Sought among 9 crystals that contain nitrogen: an effective electron mass of 0.132 mₑ, within 0.009 mₑ. Candidates are calculated one at a time with mBJ in VASP. Before these calculations, all structures were relaxed with PBEsol. Each candidate's minimum direct gap is already known from earlier calculations:

```json
[
  {"candidate": "YSc3InN5", "structure": "Cm", "minimum direct gap (eV)": 2.1},
  {"candidate": "MgSiN2", "structure": "P3m1", "minimum direct gap (eV)": 2.4},
  {"candidate": "Y6ScInN8", "structure": "C2/m", "minimum direct gap (eV)": 1.6},
  {"candidate": "GaBN2", "structure": "P3m1", "minimum direct gap (eV)": 4.2},
  {"candidate": "MgGa2GeN4", "structure": "Pmm2", "minimum direct gap (eV)": 2.3},
  {"candidate": "YAl2InN4", "structure": "I-4", "minimum direct gap (eV)": 3.4},
  {"candidate": "AlGaIn2N4", "structure": "R3m", "minimum direct gap (eV)": 1.3},
  {"candidate": "Sb3N5", "structure": "Cmcm", "minimum direct gap (eV)": 1.2},
  {"candidate": "Al2InN3", "structure": "P3m1", "minimum direct gap (eV)": 2.0}
]
```

Among crystals that contain nitrogen, those with a larger minimum direct gap have mostly had a larger effective electron mass in earlier results, which guides the search.

The first candidate, MgGa2GeN4, gives 0.263 mₑ.

Above the target, so a smaller minimum direct gap is tried next. Sb3N5, at 1.2 eV, gives 0.133 mₑ.

This crystal is the one looked for, and the search ends here.